Among 12 crystals of the WC type, one with a lattice parameter c of 3.8754 Å, within 0.0500 Å, was to be found. Candidates were calculated one at a time with r2SCAN in the unnamed code.

Below, each candidate is given with its mean atomic mass, which was known in advance.

| candidate | mean atomic mass (u) |
|---|---|
| VS | 42 |
| ZrTe | 109 |
| TiTe | 88 |
| AlNi | 43 |
| HfS | 105 |
| ZrHf | 135 |
| RuMo | 99 |
| HfTe | 153 |
| MoSb | 109 |
| LuTe | 151 |
| AlN | 20 |
| CuAg | 86 |

In the search, use was made of earlier results for crystals of the WC type, which show that a larger lattice parameter c is mostly found together with a higher mean atomic mass. For AlN, the first candidate, the lattice parameter c came out as 2.5600 Å. To bring the result up, HfS was taken next, as its mean atomic mass of 105 u is higher. It gave 3.4345 Å. From a straight line through the last two results, a mean atomic mass of about 148 u would be needed. LuTe, with 151 u, is the closest of those left and gave 3.9682 Å. By a linear estimate through the last two results, the target lies at a mean atomic mass of about 143 u. Among the remaining candidates, ZrHf is closest, at 135 u, and gave 5.1039 Å. For ZrHf, the result went the wrong way, which shows that the mean atomic mass does not decide everything. The search was continued from there. To bring the result down, ZrTe was taken next, as its mean atomic mass of 109 u is lower. It gave 3.8679 Å. With this value the target of 3.8754 Å is reached within the tolerance, and this crystal was taken as the answer after five runs.